For Ti2CoNiO6 (R3), which shear strain between [1-100] and [11-20] gives a mean nearest-neighbour distance of 1.9123 Å, within 0.0006 Å? We answer this with calculations in MACE, using MACE-MPA-0. Runs are possible at 0, +2.25, +4.5 and +6.75 % and at no other settings.

Starting at 0 %, we obtain 1.9175 Å.

With the first setting already at the limit of the range and its result too high, every remaining candidate lies on one side. Next in line is +2.25 %, with a result of 1.9140 Å.

That was a move in the right direction, though not a large enough one. Going further, to +6.75 %, gives 1.9089 Å.

Drawing a straight line through the last two results, we expect the target at about +3.7 %. The nearest setting we can use is +4.5 %. It gives 1.9111 Å.

Since +2.25 % and +4.5 % are adjacent settings whose results lie on opposite sides of 1.9123 Å, and neither is close enough, no setting satisfies the tolerance. The best available is +4.5 %, which gives 1.9111 Å. Linear interpolation suggests the target would lie at about +3.6 %.

Below, the runs just described are listed in the order in which they took place.

```
strain (%),mean nearest-neighbour distance (Å)
0,1.9175
2.25,1.9140
6.75,1.9089
4.5,1.9111
```